The question for this entry: at which share of Fe replaced by Ru does the shear modulus of NbFeSb (half-Heusler) reach 77.80 GPa, within 0.80 GPa? We answer it with PBEsol calculations in VASP 6.6.1. Calculations can be done at 0, 25, 50, 75 and 100 %, and at no other setting.

Starting point: 75 %, which gives 74.20 GPa. That is too low, and a single run does not tell us which way to go, so we make a second run at 25 %. It gives 81.32 GPa. The linear estimate from the two latest results is about 50 %. At 50 %, the nearest available setting, the result is 77.43 GPa. That meets the target of 77.80 GPa within the tolerance, so no further runs are needed.